Target: a lattice parameter a of 3.60 Å ± 0.01 Å for BaO2 (I4/mmm). Setting varied: share of Ba replaced by Sr. Method: MACE-MPA-0+D3(BJ), run in MACE 0.3.16. Only the settings 0, 25, 50, 75 and 100 % are available for runs.

At 0 % the first run gives 3.87 Å.
An extreme setting was tried first, and its value is too high. The search therefore moves to the remaining side, starting with 25 %, which yields 3.82 Å.
The last step went the right way but not far enough. The next run, at 75 %, gives 3.68 Å.
The step helped but did not reach the target. A run further on, at 100 %, yields 3.60 Å.
The target 3.60 Å is met within the tolerance, and the search ends.